The question is which pressure brings the density of CoMo2 (fluorite) to 9.73 g/cm³, within 0.03 g/cm³. Calculations with PBEsol in GPAW 26.7.0 answer it. The set of possible settings is limited to 0, 4, 8 and 16 GPa.

First setting: 0 GPa. Result: 9.13 g/cm³.

The value so far is too low. It is known that pressure raises the density. This points to 8 GPa. The run there gave 9.44 g/cm³.

A straight line through the last two results points to roughly 15.5 GPa. The next run uses 16 GPa, the nearest setting. It yields 9.72 g/cm³.

This matches the target within the tolerance. The search ends here.